For ZnBeO2 (P3m1), we vary the biaxial strain in the (0001) plane until the minimum direct gap matches 2.196 eV within 0.006 eV. All runs use PBE in VASP 6.6.1. The available settings are limited to -1.5, -0.75, 0, +0.75 and +1.5 %.

The search begins at 0 %, which gives 2.147 eV. Since one run alone does not reveal the direction and the value is too low, we try -1.5 % next and obtain 2.077 eV. A straight line through the last two runs reaches the target at about +1.05 %. The nearest available setting is +0.75 %, which gives 2.174 eV. From a straight line through the two most recent runs, the target lies at roughly +1.26 %. At +1.5 %, the closest available setting, we find 2.196 eV. The result meets the target of 2.196 eV within the tolerance, so the search stops after four runs.